# Target volume per atom for CO2 (Cmce): search over pressure

The search looks for the pressure that brings the volume per atom of CO2 (Cmce) to 13.058 Å³ within 0.200 Å³, using PET-OMat-S+D3(BJ) calculations in UPET 0.3.1. Runs are possible only at 0, 2, 4 and 8 GPa.

The first run, at 8 GPa, gives 10.718 Å³. It is known that pressure lowers the volume per atom. As the value so far is too low, 2 GPa is chosen next and yields 12.935 Å³. That is close enough to 13.058 Å³, and no further runs are made.